Calculations with PET-MAD-S 1.6 in UPET were run one candidate at a time to find which of 13 crystals of space group P4/mmm that contain fluorine gives a Young's modulus of 58 GPa within 5 GPa. The volume per atom of each candidate was already known from earlier calculations and is listed below.

```
candidate  volume per atom (Å³)
Rb2CuBiF6                  18.3
CsTlF2                     24.5
CaHgF4                     13.9
CuSnPF                     17.4
Na2ClF                     17.9
AlPbS2F                    17.6
CuGePF                     14.9
Rb2NaBiF6                  18.8
CsRbClF                    34.3
RbWN2F                     13.6
LaH2F                      25.7
SrCdF4                     14.5
SnPbF4                     16.8
```

Previous results for crystals of space group P4/mmm that contain fluorine had shown that a larger volume per atom was mostly accompanied by a lower Young's modulus, and the next pick was based on this.

1. CsTlF2 was calculated first. Its Young's modulus came out at 31 GPa.
2. Since the value fell short of the target, Rb2NaBiF6 was chosen for its smaller volume per atom of 18.8 Å³. The result was 49 GPa.
3. A straight line through the last two results put the target at a volume per atom of about 16.0 Å³. Of the remaining candidates, SnPbF4 came nearest (16.8 Å³) and gave 61 GPa.

The requirement was met, and no further crystals were examined.